For Te6H2C7 (P-1) we seek the biaxial strain in the (100) plane that brings its in-plane stress to 0.23 GPa, allowing a tolerance of 0.04 GPa. The calculations are run with rVV10 in the unnamed plane-wave code. It should be borne in mind that the computations are limited to -1, -0.5, +0.5 and +1 %.

We begin at +1 % and obtain 0.40 GPa. It is known that more stretching needs more tensile stress. With the present result too high, that points us towards −0.5 %, and the calculation there gives −0.24 GPa. The straight line through the last pair of points crosses the target at about +0.60 %, so the next run is at +0.5 %, the nearest setting. It yields 0.22 GPa. The value is now close enough to 0.23 GPa, and no further runs are needed.

Below, the runs just described are set out in the order in which they were carried out.

```
strain (%)	in-plane stress (GPa)
1	0.40
-0.5	-0.24
0.5	0.22
```